At which pressure does the lattice parameter c of BN (wurtzite) come to 4.187 Å, within a tolerance of 0.002 Å? This is established through calculations with PBEsol using VASP. Only the settings 0, 2.5, 5, 7.5 and 10 GPa are accessible to calculation.

An initial calculation at 10 GPa yields 4.171 Å. The result so far is too low. The relation that pressure usually shortens the lattice parameters determines the side on which the search continues, and the calculation at 7.5 GPa yields 4.180 Å. A linear estimate based on the last two results places the target near 5.6 GPa. The run is therefore made at 5 GPa, the closest available setting, and yields 4.188 Å. This value lies within the tolerance, and the search concludes.